We determine the pressure at which the density of LiAl (Fd-3m) reaches 1.845 g/cm³ within 0.010 g/cm³, using r2SCAN calculations in GPAW. Calculations are available only at the following settings: 0, 2.5, 5 and 7.5 GPa.

The first setting, 0 GPa, yields 1.755 g/cm³. It is known that pressure raises the density. As the value so far is too low, the search moves to 2.5 GPa, which gives 1.839 g/cm³. As this is within tolerance of the target value, no further runs are needed.